This page tracks a search: what biaxial strain in the (0001) plane brings the volume per atom of GaBPN (P-6m2) to 15.595 Å³, to within 0.070 Å³? The calculations use PBE+D3(BJ) in VASP. The workflow accepts only -2.4, -1.2, 0, +1.2 and +2.4 % as settings, so the answer has to come from this list.

We begin with −1.2 %, which gives 14.522 Å³. The current value is too low. Physics tells us that stretching a crystal usually gives it more volume. On that basis we pick +1.2 % next and get 15.232 Å³. Fitting a straight line to the last two runs puts the target near +2.4 %. We take +2.4 %, the closest setting, which yields 15.581 Å³. That is within the tolerance, so no further runs are needed.

All runs from this page appear in the following table in the order in which they were made.

```
strain (%)  volume per atom (Å³)
−1.2                      14.522
1.2                       15.232
2.4                       15.581
```